The aim is to find the strain along [001] under uniaxial stress that brings the density of W3MoTe8 (Pm) to 9.410 g/cm³ within 0.007 g/cm³, using PBE+D3(BJ) calculations performed in GPAW 26.7.0. The available runs are restricted to the settings 0, +0.75, +1.5 and +2.25 %.

The initial run is made at 0 % and gives 9.461 g/cm³. The last value was too high. Because stretching a crystal usually lowers its density, the search continued at +1.5 %, where the value is 9.369 g/cm³. The last two results, joined by a straight line, reach the target at roughly +0.83 %. At +0.75 %, the nearest available setting, the result is 9.414 g/cm³. This lies within the tolerance, and the search is complete after three runs.